Search over biaxial strain in the (010) plane for a target static permittivity in ScAl2GaN4 (Pm)

Using the unnamed code with r2SCAN, runs for ScAl2GaN4 (Pm) at different values of biaxial strain in the (010) plane are made until the static permittivity comes within 0.1 of 10.9. Of all possible settings, only 0, +1.5, +3 and +4.5 % can be used in a run.

Run 1, at 0 %, comes out at 10.0. Undershoot on run one, taken at the limit of the settings. Moving inward to +3 %, the value is 10.5. The target should fall at about +5.4 %, going by a straight line through the last two runs. +4.5 % is the nearest available choice and gives 10.9. Close enough to 10.9. Done after three runs.